Adjusting strain along [010] under uniaxial stress to bring GaTlSe2 (I222) to a target volume per atom

Target for GaTlSe2 (I222): a volume per atom of 27.855 Å³, within 0.020 Å³. I vary the strain along [010] under uniaxial stress and calculate each setting with PBE in VASP. I can only run the calculations at 0, +1, +2 and +3 %.

First run at 0 %: 27.572 Å³. The last result is too low, and stretching a crystal usually gives it more volume. I therefore chose +1 % as the next setting. Result: 27.678 Å³.

From a straight line through the last two runs the target should lie at about +2.7 %. At +3 %, the closest I can use, I get 27.905 Å³. Since the target falls between +1 % and +3 %, the next run is at +2 %, which gives 27.792 Å³. No setting reaches 27.855 Å³ within the tolerance. The neighbouring settings +2 % and +3 % give results on either side of it, but neither is close enough. The closest is +3 %, at 27.905 Å³. A straight line between the two results reaches 27.855 Å³ at about +2.6 %.